Out of 9 films with (100) faces that contain molybdenum we seek one whose surface energy is 3.24 J/m² to within 0.07 J/m², computing the surface energy for one candidate at a time with PBE in the unnamed plane-wave code. The table below summarises the mean nearest-neighbour distance for each candidate, taken from earlier calculations.

| candidate | crystal structure | film | mean nearest-neighbour distance (Å) |
|---|---|---|---|
| TaMo(100) | Cmmm | 9.7 Å | 2.69 |
| W5Mo2(100) | Fmmm | 7.9 Å | 2.59 |
| CoMo2S4(100) | C2/m | 11.3 Å | 2.28 |
| WMoSi4(100) | C2/m | 12.2 Å | 2.58 |
| Na3WMo2O6(100) | C2/m | 5.1 Å | 2.06 |
| FeMoAs2(100) | Pmn2_1 | 8.4 Å | 2.41 |
| Mo2SiGe(100) | P2_1 | 14.8 Å | 2.50 |
| WMoSi2Ge2(100) | Cmmm | 4.7 Å | 2.61 |
| NbMo5(100) | P2/m | 5.5 Å | 2.53 |

In earlier results for films with (100) faces that contain molybdenum, those with a larger mean nearest-neighbour distance mostly also had a higher surface energy. This trend is used to decide which candidate to try next. The first candidate is CoMo2S4(100), with a surface energy of 2.27 J/m². Since the value is too low, the next crystal should have a larger mean nearest-neighbour distance. The choice is Mo2SiGe(100), at 2.50 Å, and it yields 1.81 J/m². The rule of thumb fails for Mo2SiGe(100), whose result moved away from the target. The mean nearest-neighbour distance is not all that counts, and further candidates are tried. Since the value is too low, the next crystal should have a larger mean nearest-neighbour distance. The choice is WMoSi2Ge2(100), at 2.61 Å, and it yields 1.75 J/m². The result for WMoSi2Ge2(100) moved away from the target, against the rule of thumb, so the mean nearest-neighbour distance is not all that counts. The search continues. Since the value is too low, the next crystal should have a larger mean nearest-neighbour distance. The choice is TaMo(100), at 2.69 Å, and it yields 3.24 J/m². This crystal is the one that was looked for, so the search ends here.